**Tuning the volume per atom of PdPtIr2Si4 (Pm) by biaxial strain in the (001) plane**

At which biaxial strain in the (001) plane does the volume per atom of PdPtIr2Si4 (Pm) come to 13.84 Å³, within 0.03 Å³? Calculations with PBEsol in VASP answer this. Runs are available only at the following settings: -3.6, -2.4, -1.2 and 0 %.

Starting at 0 %, the calculation gives 14.39 Å³. The value so far is too high. Since stretching a crystal usually gives it more volume, the next setting to try is -1.2 %, and it gives 14.20 Å³. A straight line through the last two runs reaches the target at about -3.5 %. The nearest available setting is -3.6 %, which gives 13.84 Å³. This result is close enough to the target of 13.84 Å³, and the search stops after three runs.

For reference, here are all the runs described above, in the order they were carried out.

\begin{tabular}{lr}
\hline
strain (\%) & volume per atom (Å³) \\
\hline
0 & 14.39 \\
-1.2 & 14.20 \\
-3.6 & 13.84 \\
\hline
\end{tabular}